**Tuning the density of ScNiO3 (P4mm) by pressure**

The question considered here is the pressure at which ScNiO3 (P4mm) attains a density of 5.057 g/cm³, with a tolerance of 0.010 g/cm³. Calculations with PBEsol, carried out in SIESTA 5.4.2, are used to answer it. Calculations are available only at 0, 1.5, 3, 4.5 and 6 GPa.

A first calculation at 0 GPa yields 4.857 g/cm³.

Because pressure raises the density, a value that is too low points to 3 GPa as the next setting. This run gives 4.958 g/cm³.

A linear estimate from the last two runs places the target at about 5.9 GPa. The run is made at 6 GPa, the nearest available setting, and gives 5.053 g/cm³.

The run at 6 GPa, giving 5.053 g/cm³, satisfies the target. The search is complete after three runs.